Which of 10 crystals of space group I-4 has a Young's modulus of 289.6 GPa, within 10.0 GPa? We calculate the Young's modulus for one candidate at a time with PET-OMAD-S+D3(BJ) in UPET.

Earlier calculations give the mean nearest-neighbour distance of each candidate, as listed below.

```
candidate   mean nearest-neighbour distance (Å)
Zn2SiGeP4                                 2.269
Zn2SiGeAs4                                2.374
AlCuSi2N4                                 1.796
LiAlSi2N4                                 1.788
AlAgSi2N4                                 1.826
InPS4                                     2.120
CaMgAlAgS4                                2.352
Zn2SiGeSb4                                2.574
NaAlSi2N4                                 1.820
Mg2SiSnN4                                 1.875
```

For crystals of space group I-4, a larger mean nearest-neighbour distance has mostly gone along with a lower Young's modulus in earlier results. That trend guides which candidate to try.

The first candidate is Mg2SiSnN4, with a Young's modulus of 170.7 GPa. The last result is too low, which points to a crystal with a smaller mean nearest-neighbour distance. For LiAlSi2N4, with 1.788 Å, we get 291.1 GPa. It therefore matches the target of 289.6 GPa, and the search is complete.